At which biaxial strain in the (110) plane does the mean nearest-neighbour distance of Co3NiSi8 (Pm-3m) come to 2.250 Å, within 0.004 Å? PET-OMAD-S calculations in UPET 0.3.1 were used to find out. Only the settings -4.5, -3, -1.5 and 0 % were available for runs.

At 0 %, the initial run yielded 2.300 Å. The last result was too high. The next setting, −1.5 %, was chosen on the side indicated by the fact that stretching a crystal usually moves its atoms apart. It gave 2.276 Å. The last two runs, joined by a straight line, indicated about −3.1 %. At −3 %, the closest available, the result was 2.251 Å. The result met the target of 2.250 Å within the tolerance, so no further runs were made.